Matching a wanted density within crystals with the rock-salt structure

Task: among 11 crystals with the rock-salt structure, find one whose density is 2.713 g/cm³, within 0.200 g/cm³. Candidates are computed one after another. We use revPBE+D4 in the unnamed code. Below, each candidate appears with its known mean atomic mass.

```
candidate,mean atomic mass (u)
CdO,64.2
ZrC,51.6
MgS,28.2
YSb,105.3
SrO,51.8
SnS,75.4
CoO,37.5
MgO,20.2
MnS,43.5
PbSe,143.1
TaN,97.5
```

We limit the rule to crystals with the rock-salt structure. For these, earlier results show that a higher mean atomic mass mostly means a higher density. The next candidate is chosen accordingly.

The search begins with SrO. It gives 4.944 g/cm³. The result lies above the target. So we move to a lower mean atomic mass. MgS, with 28.2 u, gives 2.740 g/cm³. The result meets 2.713 g/cm³. So this crystal is the answer.